The aim here is to find the strain along [1-100] under uniaxial stress at which Li7TaO6 (R3) has a uniaxial stress of −2.01 GPa, within 0.20 GPa. The uniaxial stress was calculated with PBEsol in VASP. Runs could be performed only at -1.5, -0.75, +0.75 and +1.5 %.

At −0.75 %, the first calculation yields −0.97 GPa. At this point the value is too high. It is known that more stretching needs more tensile stress. Following this, we chose −1.5 %, which gives −1.97 GPa. With this, the target of −2.01 GPa is met within the tolerance, and the search is finished after two runs.